Of 15 crystals that contain nitrogen, I want the one whose band gap is 0.46 eV, within 0.10 eV. Calculations with rSCAN in VASP 6.6.1 are done for one candidate at a time. These calculations start from structures relaxed earlier with PBE.

For all candidates the mean atomic mass is known in advance:

\begin{tabular}{lr}
\hline
candidate & mean atomic mass (u) \\
\hline
TiWN2 (P4/mmm) & 65 \\
BeSiN2 (I-42d) & 16 \\
TiSiN (I-4m2) & 30 \\
AlIn4AsN4 (Imm2) & 62 \\
NbN (wurtzite) & 53 \\
CrWN (P4/nmm) & 83 \\
AlBN2 (Cm) & 16 \\
Al3GaB2N6 (Cm) & 21 \\
Ti4C3N (R-3m) & 30 \\
ScBN2 (R3m) & 21 \\
AlBN2 (R3m) & 16 \\
YScIn2N4 (Pmm2) & 52 \\
ZrHf2Cr2N5 (I4/mmm) & 62 \\
NaS2N (Imm2) & 25 \\
Sc4AlN5 (I4/mmm) & 28 \\
\hline
\end{tabular}

Among crystals that contain nitrogen, the mean atomic mass and the band gap have mostly moved in opposite directions in earlier results: where the mean atomic mass is higher, the band gap is usually smaller. The search uses this as a guide.

I start with TiSiN, which gives 0.00 eV. Since the value is too low, a lower mean atomic mass is needed. NaS2N has 25 u and gives 0.60 eV. A straight line through the last two results puts the target at a mean atomic mass of about 26 u. Of those left, Sc4AlN5 comes nearest (28 u). It gives 0.45 eV. So this is the crystal that fits the target of 0.46 eV. The search ends after three runs.